# The pressure at which VWN2 (Pmm2) reaches a given mean nearest-neighbour distance

The task here is to find the pressure at which the mean nearest-neighbour distance of VWN2 (Pmm2) comes to 2.112 Å, within 0.001 Å. We answer it by calculation with PET-MAD-S 1.6 in UPET 0.3.1. For this question the available settings are 0, 2.5, 5 and 10 GPa, and the answer must be drawn from among them.

Starting at 0 GPa, we find 2.118 Å. It helps here to recall that pressure usually brings the atoms closer together. The value obtained so far is too high, so the next run uses 2.5 GPa, on the side this indicates, and yields 2.112 Å. The result meets the target of 2.112 Å within the tolerance, which ends the search after two runs.